# Adjusting pressure to reach a chosen lattice parameter a in Ni (fcc)

At which pressure does the lattice parameter a of Ni (fcc) come to 3.4472 Å, within 0.0030 Å? Calculations with PBEsol, run in VASP, are used to settle this. Runs are possible only at the following settings: 0, 3, 6 and 12 GPa.

A first calculation at 0 GPa yields 3.4612 Å. It is known that pressure usually shortens the lattice parameters. With the value so far too high, the workflow continues on the side this indicates and calculates 3 GPa, which yields 3.4466 Å. This result lies within the tolerance around the target of 3.4472 Å, so the search stops here after two runs.